I ran MACE-MPA-0 in MACE to find the strain along [11-20] under uniaxial stress at which VWN2 (P6_3/mmc) reaches a density of 11.48 g/cm³. The tolerance was 0.01 g/cm³. Any run would have to use one of 0, +1.2, +2.4 and +3.6 %.

I started at +3.6 %. That gives 11.44 g/cm³.
The current value is too low. The relevant fact here is that stretching a crystal usually lowers its density. Following it, the next setting is +2.4 %. That run gives 11.50 g/cm³.
No setting meets the tolerance. +2.4 % and +3.6 % are neighbours, and the target of 11.48 g/cm³ falls between their results. Both miss it by too much. The nearest is +2.4 % at 11.50 g/cm³. Interpolating linearly, the target would be reached near +2.8 %.